## The lattice parameter a of C (diamond) as a function of share of C replaced by Si: locating a target value

The aim here is to find the share of C replaced by Si at which the lattice parameter a of C (diamond) comes to 5.42 Å, within 0.10 Å. Each step is a PBE calculation run in GPAW. Calculations are available only at 0, 37.5, 50, 87.5 and 100 %, so the answer has to be one of these settings.

The search opens with a run at 87.5 %, which gives 5.20 Å. The value is below the target. With only one point we cannot tell the direction, so we try 100 % as well, which gives 5.48 Å. We have thus reached 5.42 Å within the tolerance, and the search finishes here. For the record, interpolating between the runs gives about 97.3 % as the setting for exactly 5.42 Å.